## Selection of a crystal with a chosen volume per atom from crystals of four elements

This search runs through 8 crystals of four elements to find a volume per atom of 39.338 Å³, allowing 0.400 Å³. Calculations with PBEsol in GPAW are done for one crystal at a time.

The mean atomic mass of each candidate is already known and is listed below.

```
candidate           mean atomic mass (u)
HfTiCN (P4/mmm)                       63
LiGa2CuS4 (Ama2)                      42
Cs2GeI5Br (I4mm)                     117
CaCoSi2O6 (C2/c)                      25
Ba2TaBiO6 (P4/mmm)                    76
BaCaW2S6 (P4/mmm)                     74
GaCoAgSb (Pmn2_1)                     90
HfSi5Ge3C3 (P3m1)                     48
```

Earlier results for crystals of four elements show that those with a higher mean atomic mass mostly have a larger volume per atom. This guides the choice. The search starts with HfSi5Ge3C3, which gives 14.615 Å³. The value lies below the target. Next comes Cs2GeI5Br, which has a higher mean atomic mass, namely 117 u, and gives 39.541 Å³. The target was 39.338 Å³. This crystal meets it within the tolerance, so the search stops here.